The task was to determine at which biaxial strain in the (0001) plane Hg6TeSe3S2 (P3m1) has a mean nearest-neighbour distance of 2.6053 Å to within 0.0010 Å. I answered it with Stillinger-Weber runs in LAMMPS. My runs are restricted to a fixed set of settings, namely -2, -1, 0, +1 and +2 %.

Starting point: 0 %, result 2.5982 Å.

The last value was too low. Because stretching a crystal usually moves its atoms apart, I chose +1 % for the next run, and it gave 2.6051 Å.

The result lies within the tolerance of the target, so no further runs are needed.